**Locating a crystal with a set bulk modulus among crystals that contain tantalum**

Which of 12 crystals that contain tantalum has a bulk modulus of 167 GPa, within 4 GPa? The bulk modulus is calculated with PET-OMAD-S in UPET, one candidate at a time. The table gives the volume per atom of every candidate from earlier calculations.

| candidate | structure | volume per atom (Å³) |
|---|---|---|
| TaNb2B6 | R-3m | 9.08 |
| HfTaC | R3m | 14.80 |
| TiTa4Mo5 | P4/mmm | 16.12 |
| Ti2TaPd3Ge3 | Amm2 | 15.31 |
| ZrTa3Si4 | Pm | 15.53 |
| Ta2W2Si5Ge3 | Pm | 14.43 |
| ZrTa2C3 | Immm | 11.43 |
| TaNb2WO8 | P-1 | 11.50 |
| ZrTaN2 | P-6m2 | 11.02 |
| BaTaO3 | cubic perovskite | 13.53 |
| TaNbW2Si8 | Cmmm | 13.87 |
| TaNbN2 | Pmc2_1 | 12.68 |

The choice is guided by earlier results for crystals that contain tantalum: a larger volume per atom usually comes with a lower bulk modulus.

For TaNbW2Si8, the first candidate, the bulk modulus is 190 GPa. The value lies above the target, so Ti2TaPd3Ge3 is chosen for its larger volume per atom, 15.31 Å³. It yields 168 GPa. The result is within the tolerance. This crystal is the one sought, found after two runs.